# Pressure and the mean nearest-neighbour distance of NbS2 (P6_3/mmc): locating a target value

The task is to find the pressure at which NbS2 (P6_3/mmc) has a mean nearest-neighbour distance of 2.4760 Å. A deviation of 0.0020 Å is allowed. Each run is a calculation with rev-vdW-DF2, done in CP2K 2026.2. The runs can be done at 0, 2, 4, 6 and 8 GPa. No other settings are possible.

At 0 GPa, the first calculation gives 2.4894 Å.

The value so far is too high. We know that pressure usually brings the atoms closer together. So the next setting is 4 GPa, on the side this points to. It gives 2.4719 Å.

Now the target is bracketed by 0 GPa and 4 GPa. A run at 2 GPa gives 2.4802 Å.

The settings 2 GPa and 4 GPa are neighbours. The target 2.4760 Å lies between their results, but neither result is within the tolerance. The closest is 4 GPa, with 2.4719 Å. A straight line between the two results reaches the target at about 3.0 GPa.